Which of these 10 indium-doped crystals has a change in volume per atom of 3.298 %, to within 0.100 %? We work through them one at a time with PBEsol in VASP 6.6.1. The following table collects the distance to the site's neighbours of the candidates from earlier calculations.

```
candidate,crystal structure,defect,mean distance to neighbours (Å)
ZnSe,wurtzite,"In-doped, cell of 36 atoms",2.6843
MgGa2O4,Imma,"In-doped, cell of 28 atoms",2.1409
ZrHfO4,P2_1/m,"In-doped, cell of 24 atoms",2.2192
MgZnSe2,I-42d,"In-doped, cell of 32 atoms",2.7224
Cu2ZnSnSe4,I-42m,"In-doped, cell of 32 atoms",2.5940
BaTi2PbO6,I4mm,"In-doped, cell of 30 atoms",2.1010
Nb6BiSb,Pm-3,"In-doped, cell of 32 atoms",2.9519
Zr3GeO8,I-42m,"In-doped, cell of 24 atoms",2.2636
Cd2SeS,P3m1,"In-doped, cell of 36 atoms",2.5807
Al10WMo,P312,"In-doped, cell of 36 atoms",2.8352
```

Earlier results for indium-doped crystals show that those with a larger distance to the site's neighbours mostly have a smaller change in volume per atom. We use this to guide the choice among the candidates.

We begin with In-doped Nb6BiSb and obtain 0.289 %. To bring the value up we choose a smaller distance to the site's neighbours: In-doped ZrHfO4 has 2.2192 Å and gives 1.205 %. The result is below the target. We move to a smaller distance to the site's neighbours and pick In-doped BaTi2PbO6 (2.1010 Å), which gives 3.470 %. A straight line through the last two results puts the target at a distance to the site's neighbours of about 2.1100 Å. Of the candidates left, In-doped MgGa2O4 comes nearest (2.1409 Å), and it gives 2.778 %. This search ended without a match. Going by the results so far and the rule that guided the search, the crystal we want should have a distance to the site's neighbours between 2.1010 Å and 2.1409 Å, but none of the candidates we have not yet tried falls in that range. The closest we came was In-doped BaTi2PbO6, at 3.470 %.